At which thickness of a film with (001) faces does the minimum direct gap of ZrO2 (I4_1/amd) reach 3.24 eV, within 0.02 eV? Calculations with PBEsol in Quantum ESPRESSO 7.5 answer this. The geometry of each crystal was taken from a previous relaxation with PBE. Only the settings 5.4, 8.1, 10.8 and 13.5 Å are available for the runs, so the answer has to be one of these.

We start at 13.5 Å. The result is 3.19 eV. Next comes 8.1 Å, which gives 3.32 eV. It is chosen because the first run, made at the extreme setting, gave a value that was too low, so only settings on the opposite side are left to try. Between 8.1 Å and 13.5 Å the value passes the target, so 10.8 Å is chosen next. The result is 3.23 eV. This meets the target of 3.24 eV within the tolerance, and the search ends.